Tuning the lattice parameter c of SrHfP2 (R-3m) through the pressure

Aim: find the pressure at which SrHfP2 (R-3m) has a lattice parameter c of 20.24 Å, within 0.01 Å, using LDA in VASP. The only available settings are 0, 0.5, 1, 1.5 and 2 GPa.

A first run at 0 GPa yields 20.28 Å.

Because pressure usually shortens the lattice parameters, a value that is too high points to 0.5 GPa as the next setting. It gives 20.25 Å. That is close enough to the target of 20.24 Å, and the search stops after two runs.